Among 12 crystals of space group P6_3/mmc, we search for a maximum zone-centre phonon frequency without LO shift of 160.1 cm⁻¹, with a tolerance of 20.0 cm⁻¹. The maximum zone-centre phonon frequency without LO shift is calculated for one candidate after another, with PET-OMAD-S in UPET.

Earlier calculations give the bulk modulus for each candidate. They are listed in the table below.

```
candidate,bulk modulus (GPa)
Ti2GaB,111.26
Al3Sn,63.49
LiAlGa,53.24
KCuTe,31.00
Sn2CS,91.43
TaBeSi,170.44
GaCN2,73.08
AlSn2N,65.68
NaNbSe2,65.29
Pd,198.39
KHgAs,28.96
YCuO2,124.08
```

I used a trend from earlier results for crystals of space group P6_3/mmc. In these, a higher bulk modulus mostly comes with a higher maximum zone-centre phonon frequency without LO shift.

The search begins with Sn2CS. Its maximum zone-centre phonon frequency without LO shift is 289.2 cm⁻¹.

Since the result is too high, we look for a lower bulk modulus. GaCN2 has 73.08 GPa. Its result is 1938.1 cm⁻¹.

The result for GaCN2 moved away from the target. This goes against the rule of thumb. So bulk modulus is not all that counts. We continue the search. Since the result is too high, we look for a lower bulk modulus. KHgAs has 28.96 GPa. Its result is 167.4 cm⁻¹.

This is within the tolerance. So this crystal is the one, found after three runs.